## Selecting from crystals with the rock-salt structure by maximum zone-centre phonon frequency without LO shift

The candidates are 13 crystals with the rock-salt structure. The goal is a maximum zone-centre phonon frequency without LO shift of 207.7 cm⁻¹, within 10.0 cm⁻¹. Each candidate is calculated separately with PBEsol in VASP 6.6.1. Each candidate has a bulk modulus from earlier calculations. These values are collected in the following table.

| candidate | bulk modulus (GPa) |
|---|---|
| EuTe | 40 |
| CdTe | 56 |
| CeO | 168 |
| InSe | 60 |
| SnC | 149 |
| LuTe | 75 |
| ScBi | 65 |
| LiCl | 35 |
| AgCl | 57 |
| InN | 179 |
| SiSn | 75 |
| TiN | 301 |
| ZnO | 187 |

Earlier results for crystals with the rock-salt structure show that those with a higher bulk modulus mostly have a higher maximum zone-centre phonon frequency without LO shift. This guides the choice of candidates.

The search starts with TiN. The result is 534.3 cm⁻¹.

The target is lower than this result. The next choice is SiSn, whose bulk modulus is lower, at 75 GPa. It gives 201.9 cm⁻¹.

The target of 207.7 cm⁻¹ is met by this crystal. The search stops after two runs.